This search covers 10 single layers. The target is an ionisation energy of 6.0 eV, within 0.1 eV. We run PBEsol+D3(BJ) in GPAW 26.7.0 for one candidate at a time. The crystal structures were relaxed beforehand with another method, PBE+D3(BJ).

Earlier calculations give the band gap of each candidate. The table lists them.

```
candidate   band gap (eV)
ZnPS3               2.176
BiSb3Te5Se          0.711
GeAsSe              1.915
SnO                 2.993
SbPO4               4.284
ZnCdCl4             4.138
BiSbS3              0.713
BiSbSe3             0.701
ZnCd2Cl6            3.939
BiSb3Te6            0.758
```

For single layers, earlier results show that a larger band gap mostly goes with a higher ionisation energy. We use this to pick the next candidate.

The first candidate is BiSb3Te5Se. The calculation gives 4.9 eV. The value is below the target. So the next crystal should have a larger band gap. ZnPS3 has 2.176 eV, and it gives 6.0 eV. The search ends here, after two runs. This is the crystal we looked for.